Band gap of AlCl3 (C2/m) as a function of number of layers

We want the number of layers at which AlCl3 (C2/m) has a band gap of 6.888 eV, with a tolerance of 0.020 eV. Each run is an HSE06@PBE calculation in GPAW. The crystal structures were relaxed beforehand with a different method, r2SCAN+D3(BJ). Runs can be done at 1, 2, 3 and 4 layers, and at no other setting.

At 4 layers, the first run gives 6.734 eV. The result of the first run, made at the edge of the range of settings, was below the target. This leaves settings on one side only. Of these, 2 layers is run next, with the result 6.880 eV. The result meets the target of 6.888 eV within the tolerance. The search stops here.